Using PET-MAD-S 1.6+D3(BJ) in UPET, I searched for the strain along [11-20] under uniaxial stress at which Bi2Te2Se (R-3m) has a density of 7.603 g/cm³, with a tolerance of 0.004 g/cm³. It should be said that runs could only be carried out at 0, +1.5, +3 and +4.5 %, and no intermediate settings were considered.

The first run, at 0 %, gives 7.666 g/cm³. It is known that stretching a crystal usually lowers its density. As the result up to this point was too high, this pointed towards +1.5 %, which gave 7.628 g/cm³.

A linear estimate based on the last two runs gives about +2.5 %. The nearest available setting is +3 %, and there the result is 7.601 g/cm³. This is close enough to 7.603 g/cm³ to meet the tolerance, and so the search ended.